Which strain along [1-100] under uniaxial stress gives BN (P6_3/mmc) a band gap of 3.570 eV, within 0.009 eV? Runs with rev-vdW-DF2 in Quantum ESPRESSO settle this. The available settings are -3, -1.5, 0, +1.5 and +3 %. Runs cannot be performed anywhere else.

The first run, at 0 %, gives 3.502 eV. Since the result falls short of the target and one run gives no direction, we next try -1.5 % and obtain 3.542 eV. A straight line through the last two runs reaches the target at about -2.5 %. The nearest available setting is -3 %, which gives 3.567 eV. That is close enough to the target, so we stop here.